Sought: the biaxial strain in the (001) plane at which Mg2Cd2Te3Se (Fmm2) has a volume per atom of 32.116 Å³, within 0.030 Å³. Calculations with PBEsol in Quantum ESPRESSO. Runs are possible only at 0, +0.8, +1.6 and +2.4 %.

First run at +2.4 % gives 32.393 Å³.
The value so far is too high. Since stretching a crystal usually gives it more volume, the next setting is +0.8 %, which gives 32.169 Å³.
Right direction, not far enough. Next 0 %: 32.033 Å³.
Search ended without a match. Results for the adjacent settings 0 % and +0.8 % enclose 32.116 Å³ but are outside tolerance. +0.8 % comes closest with 32.169 Å³, and a straight line between the two crosses the target near +0.49 %.